**Finding the share of Sn replaced by Ge that gives SnTe (rock salt) a chosen bulk modulus**

Let me now determine at which share of Sn replaced by Ge the bulk modulus of SnTe (rock salt) equals 38.83 GPa to within 0.40 GPa. I calculate it with PET-MAD-S 1.6, running UPET. Runs are possible at 0, 25, 50, 75 and 100 %, and at no other settings.

Starting at 50 %, I find 40.63 GPa.

The value is too high. With only one run I cannot yet tell in which direction to move, so I make a second run at 75 %, which gives 44.30 GPa.

The direction was wrong, so I turn round and go to 25 %. This gives 38.90 GPa.

That meets the target 38.83 GPa within the tolerance, and I stop.

For reference, here are all of these runs in the order I carried them out.

```
share replaced (%)	bulk modulus (GPa)
50	40.63
75	44.30
25	38.90
```